For Al2Ru (Fddd), we look for the biaxial strain in the (100) plane that brings the strain normal to the plane to -0.27 %, within 0.05 %. The runs are done with LDA in GPAW. Runs can only be done at -1, -0.5, +0.5 and +1 %. Nothing in between is available.

The search begins at +1 %, with a result of -0.53 %. So far the result is too low. It is known that a crystal that is stretched in a plane usually gets thinner across it. This points to -0.5 % as the next setting, and it gives 0.27 %.

The linear estimate from the last two runs puts the target near +0.51 %. We run at +0.5 %, the closest setting, and obtain -0.27 %. This lies within the tolerance, and the search ends.